Which of the crystals of space group Pmm2 that contain tin has the density we need

I looked for one of 10 crystals of space group Pmm2 that contain tin with a density of 13.77 g/cm³ within 0.20 g/cm³, calculating the candidates one by one with PBE in the unnamed plane-wave code. The mean atomic mass of every candidate is already known and is listed below.

| candidate | mean atomic mass (u) |
|---|---|
| SiGe2Sn | 73.01 |
| Ca2TiSnO6 | 34.27 |
| SiSn4C3 | 67.37 |
| HfSnPb2O6 | 80.76 |
| TaVSnC | 90.65 |
| Si7Sn | 39.41 |
| CuAu5Sn2 | 160.73 |
| TiSnPb2O6 | 67.70 |
| TiSnPb2S6 | 77.33 |
| AlAg6Sn | 99.11 |

Within crystals of space group Pmm2 that contain tin, earlier results point to a higher density for those with a higher mean atomic mass in most cases, so I used that as a guide.

1. The first candidate was AlAg6Sn, with a density of 8.99 g/cm³.
2. Too low, so I moved to a crystal with a higher mean atomic mass, namely CuAu5Sn2 (160.73 u), which gave 13.79 g/cm³.

So this is the crystal in question, and the search ended after two runs.